The question is which of 8 crystals of space group P4mm that contain oxygen has a band gap of 0.44 eV, within 0.04 eV. The band gap is calculated with PBE+D3(BJ) in GPAW, one candidate at a time. For each candidate, the formation energy had already been calculated. These values are as follows.

```json
[
  {"candidate": "ZnCdSnO3", "formation energy (eV/atom)": -1.044},
  {"candidate": "MgZrO3", "formation energy (eV/atom)": -2.833},
  {"candidate": "AgAsO2", "formation energy (eV/atom)": -0.389},
  {"candidate": "BaZrI2O2", "formation energy (eV/atom)": -2.480},
  {"candidate": "CaZrI2O2", "formation energy (eV/atom)": -2.593},
  {"candidate": "SnPbO2", "formation energy (eV/atom)": -1.253},
  {"candidate": "SrZrI2O2", "formation energy (eV/atom)": -2.561},
  {"candidate": "CdPb3O4", "formation energy (eV/atom)": -1.012}
]
```

Earlier results for crystals of space group P4mm that contain oxygen show that those with a higher formation energy mostly have a smaller band gap, and this trend guided the choice.

A calculation for SrZrI2O2, the first candidate, yields 1.13 eV. Too high a value calls for a higher formation energy, so SnPbO2, with -1.253 eV/atom, follows and gives 0.54 eV. The straight line connecting the two most recent results reaches the target at a formation energy of about -1.031 eV/atom, so ZnCdSnO3, with -1.044 eV/atom, is calculated next. It gives 0.28 eV. The search ended without a match. Taken together, the results and the rule that guided the search place the sought crystal at a formation energy between -1.253 eV/atom and -1.044 eV/atom, yet none of the remaining candidates falls within that interval. The closest value obtained was that of SnPbO2, at 0.54 eV.